This search looked for the biaxial strain in the (001) plane that brought the in-plane stress of Al4GaP5 (Cm) to 1.38 GPa, with a tolerance of 0.30 GPa, using PBEsol in VASP. The set of settings at which runs could be made was restricted to -2, -1, +1 and +2 %.

At −1 %, the first run gave −1.57 GPa. At this point the result was too low. It is known that more stretching needs more tensile stress. The search therefore moved to +2 %, which gave 2.89 GPa. A linear estimate from the last two runs put the target at about +1.0 %, so the next run was made at the nearest available setting, +1 %. It gave 1.47 GPa. With the result within the tolerance around the target of 1.38 GPa, the search was complete after three runs.